At which share of Al replaced by Ga does AlH3 (Fd-3m) have a band gap of 1.924 eV, to within 0.100 eV? We address this with PBEsol calculations in VASP. The set of possible settings was limited to 0, 25, 50 and 75 %.

At 75 %, the calculation yields 0.581 eV. Since the first setting lies at one end of the range, a result that is too low leaves only one side open. The search moves to 25 %. This run gives 1.886 eV. This is close enough to the target value of 1.924 eV. The search therefore ends.